Selecting from films that contain lithium by electron affinity

The goal is an electron affinity of 1.174 eV, within 0.100 eV. We test 14 films that contain lithium one by one, using HSE06@PBE in GPAW. The structures come from an earlier relaxation with PBE.

The table lists the band gap of each candidate, taken from earlier calculations.

```
candidate         crystal structure                     film  band gap (eV)
LiI(110)                  rock salt                   12.8 Å            4.7
LiO(11-20)                 P6_3/mmc                    4.7 Å            4.1
LiAg3Cl4(100)                  C2/m                   12.8 Å            3.1
LiHF2(11-20)                   R-3m                    9.1 Å            9.6
Li2HfF6(11-20)                P-31m                    5.0 Å            9.2
Li2Te(110)             antifluorite                   11.5 Å            3.3
Li5I3Br2(110)                     –  11 Å, Br at the surface            4.1
Li2O(110)              antifluorite                    4.9 Å            4.4
NaLiAl2S4(11-20)               P3m1                    9.6 Å            3.4
Li2AlGaO4(010)                 C2/m                    4.3 Å            3.6
LiBeP(100)                   P4/nmm                    5.4 Å            1.5
LiPN2(110)                    I-42d                    8.1 Å            4.4
LiNbS3(11-20)                   R3c                    6.3 Å            2.2
LiGaO2(110)                  P4/mmm                    4.2 Å            2.8
```

In earlier results for films that contain lithium, a smaller electron affinity mostly comes with a larger band gap. Candidates are chosen with this in mind.

The first candidate is LiGaO2(110). Its electron affinity comes out at 4.388 eV. Too high, so a crystal with a larger band gap is tried: Li2HfF6(11-20), at 9.2 eV, which gives 1.137 eV. It meets the target within the tolerance. The search ends after two runs.